## Screening crystals of four elements for minimum direct gap

Among 9 crystals of four elements, one with a minimum direct gap of 3.7 eV within 0.1 eV is sought. Candidates are calculated one after another using r2SCAN+D3(BJ)-ATM+SOC in the unnamed plane-wave code.

From earlier calculations, the candidates have the following values of volume per atom.

| candidate | volume per atom (Å³) |
|---|---|
| H4CSN2 (Pmc2_1) | 10.7 |
| In4Te2SeS (P3m1) | 32.0 |
| H4SeCN2 (Pmc2_1) | 11.8 |
| Al4Te2SeS (P3m1) | 27.3 |
| H4CN2O (Pnma) | 8.0 |
| Ga4Te2SeS (P3m1) | 26.9 |
| Al2GaInN4 (P-6m2) | 11.5 |
| TeH4CN2 (Pnma) | 13.7 |
| Li2ZrTeO6 (R3) | 10.6 |

Earlier calculations on crystals of four elements indicate that volume per atom and minimum direct gap mostly move in opposite directions: a larger volume per atom usually accompanies a smaller minimum direct gap. The candidates are chosen accordingly.

The initial calculation, for Li2ZrTeO6, yields 4.1 eV. A result above the target calls for a crystal with a larger volume per atom. The next candidate, H4SeCN2 (11.8 Å³), gives 3.2 eV. This is too low, so a crystal with a smaller volume per atom is taken next: H4CSN2, whose volume per atom is 10.7 Å³. It gives 3.7 eV. This crystal thus meets the target of 3.7 eV within the tolerance and ends the search after three runs.